The question is which of 8 crystals that contain hafnium reaches a band gap of 3.31 eV within 0.20 eV. Calculations with r2SCAN in VASP address one candidate at a time. All crystal structures come from a prior relaxation with PBE. The mean atomic mass of each candidate is already known:

| candidate | mean atomic mass (u) |
|---|---|
| HfSnO4 (Pmma) | 60 |
| HfTi2CN2 (P3m1) | 52 |
| HfSi2O6 (C222) | 37 |
| LiYHf2O6 (P4/mmm) | 55 |
| HfW3S4O4 (Cmmm) | 77 |
| HfMo2Si2 (I4/mmm) | 85 |
| ZrHf2SiO8 (Cm) | 50 |
| Hf2Ta2CN3 (P-6m2) | 97 |

Earlier results for crystals that contain hafnium show that those with a higher mean atomic mass mostly have a smaller band gap. This guides the choice of candidates. First candidate: HfW3S4O4. Its band gap is 0.00 eV. The value is too low. ZrHf2SiO8, with a lower mean atomic mass of 50 u, comes next and gives 4.08 eV. The last two results, joined by a straight line, place the target near a mean atomic mass of 55 u. LiYHf2O6, with 55 u, is closest of those left. Result: 3.65 eV. A straight line through the last two results puts the target at a mean atomic mass of about 59 u. Nearest among those left: HfSnO4 (60 u), giving 3.40 eV. This crystal satisfies the search for 3.31 eV. Total: four runs.